We require a crystal, from 13 films that contain lithium, whose electron affinity is 1.042 eV (tolerance 0.100 eV). Each candidate is calculated in turn with Quantum ESPRESSO 7.5 at the PBEsol level.

The band gap of each candidate is known from earlier calculations and is listed below.

```
candidate           crystal structure    film  band gap (eV)
LiHC2O2(010)                      P-1   9.4 Å           2.95
Li2VAlO4(100)                    Pmmn   6.1 Å           0.21
LiF(110)                    rock salt  21.3 Å           6.17
Li2NbSbO6(010)                   Amm2  10.0 Å           1.37
LiBr(001)                   rock salt  16.2 Å           4.91
Li2Ag2BrCl3(11-20)                R3m   7.6 Å           2.54
LiAlO2(11-20)                    R-3m   9.8 Å           3.53
Li2MnO2F(010)                      Cc   4.4 Å           0.43
LiMgN(001)                       Pnma  12.5 Å           0.47
Li2ZrF6(10-10)                  P-31m   4.3 Å           6.85
LiLa2TaO6(010)                 P2_1/c   8.6 Å           3.43
LiCl(001)                   rock salt  12.8 Å           5.93
Li2TiF6(001)                 P4_2/mnm  17.8 Å           4.71
```

In films that contain lithium, earlier calculations show the electron affinity tending to be smaller when the band gap is larger. Candidates are chosen with this in mind. First candidate: LiLa2TaO6(010), giving an electron affinity of 2.055 eV. Since the value is too high, the search moves to a larger band gap and takes LiBr(001) (4.91 eV), which yields 1.664 eV. Being too high, this points towards a larger band gap. The candidate LiF(110), with a band gap of 6.17 eV, gives 1.024 eV. This is the crystal sought, and the search ends after three runs.